For TiNiMo2Ge8 (Pm), the biaxial strain in the (010) plane was sought at which the mean nearest-neighbour distance equalled 2.544 Å to within 0.001 Å. All runs used PBE in VASP. The available runs covered -3, -2, -1 and 0 %, and nothing in between or beyond.

Run one was done at 0 % and gave 2.573 Å. Because stretching a crystal usually moves its atoms apart, and because the value so far was too high, the search continued with −1 %. This run gave 2.564 Å. By linear estimate from the two latest runs, the target lay near −3.2 %. The next run used −3 % and gave 2.543 Å. The target of 2.544 Å was met at −3 %, with 2.543 Å, after three runs.